At which biaxial strain in the (0001) plane does the band gap of CdPbSeS (R3m) reach 1.818 eV, within 0.010 eV? We answer this with PBE0 calculations in PySCF. For the geometry, we used structures that had already been relaxed with r2SCAN+rVV10. Keep in mind that runs exist for -1.5, 0, +1.5 and +3 % only.

Our first run is at 0 %. The result is 1.720 eV. The value lies below the target, and one run alone does not show the direction. So we also calculate at +1.5 % and get 1.818 eV. This lies within the tolerance of the target, so no further runs are needed.